### Searching crystals of space group C2/m for a chosen density

Calculations with PET-OMat-S in UPET are used to find which of 12 crystals of space group C2/m has a density of 13.365 g/cm³. Candidates are taken one by one, and a deviation of up to 0.400 g/cm³ is accepted. The mean atomic mass is already known for every candidate:

```json
[
  {"candidate": "CoCu", "mean atomic mass (u)": 61},
  {"candidate": "ZrW5N6", "mean atomic mass (u)": 91},
  {"candidate": "HfNb2CN2", "mean atomic mass (u)": 67},
  {"candidate": "Ge3SnS4", "mean atomic mass (u)": 58},
  {"candidate": "Ta5MoC6", "mean atomic mass (u)": 89},
  {"candidate": "TiSiGe", "mean atomic mass (u)": 50},
  {"candidate": "Na6ZnSn2", "mean atomic mass (u)": 49},
  {"candidate": "ZrTi2N3", "mean atomic mass (u)": 38},
  {"candidate": "Ge7TeSe6", "mean atomic mass (u)": 79},
  {"candidate": "KNa2N9", "mean atomic mass (u)": 18},
  {"candidate": "CsYAg8", "mean atomic mass (u)": 108},
  {"candidate": "TiNb4CN4", "mean atomic mass (u)": 49}
]
```

Earlier results for crystals of space group C2/m show that those with a higher mean atomic mass mostly have a higher density. This guides the choice of the next candidate. ZrTi2N3 is calculated first. The result is 6.027 g/cm³. Too low. The search moves to a higher mean atomic mass and takes ZrW5N6 (91 u). Its result is 13.597 g/cm³. The target of 13.365 g/cm³ is met by ZrW5N6, at 13.597 g/cm³. That took two runs.